It is to be determined which of 12 crystals that contain selenium reaches a Young's modulus of 32 GPa, with a tolerance of 2 GPa. The calculations are run one candidate at a time in the unnamed plane-wave code, with PBE+D3(BJ). Values of volume per atom, known for each candidate from previous calculations, are summarised in the following table.

| candidate | structure | volume per atom (Å³) |
|---|---|---|
| W2Te3Se | P-6m2 | 23.10 |
| ZrHf2TeSeS4 | Cm | 23.94 |
| In6Te2SeS3 | Cm | 29.75 |
| HgSe | wurtzite | 29.44 |
| AlGa2Tl3TeSe5 | Cm | 28.36 |
| Zr3PtSe8 | P-3m1 | 23.35 |
| Ga3InSe2S2 | P3m1 | 24.21 |
| BiPTe2Se | R3m | 27.06 |
| Ta3NbSeS7 | P3m1 | 18.71 |
| Zr2HfSe5S | Cm | 23.94 |
| HfTaSe4 | P2/m | 22.41 |
| GaIn3Se2S2 | Pm | 26.48 |

Previous calculations on crystals that contain selenium mostly show a lower Young's modulus for those with a larger volume per atom. The search was guided accordingly. AlGa2Tl3TeSe5 is calculated first, and its Young's modulus comes out as 38 GPa. With the result above the target, HgSe is calculated next, as its volume per atom of 29.44 Å³ is larger. This yields 33 GPa. This crystal matches the target of 32 GPa within the tolerance and is taken as the result of the search.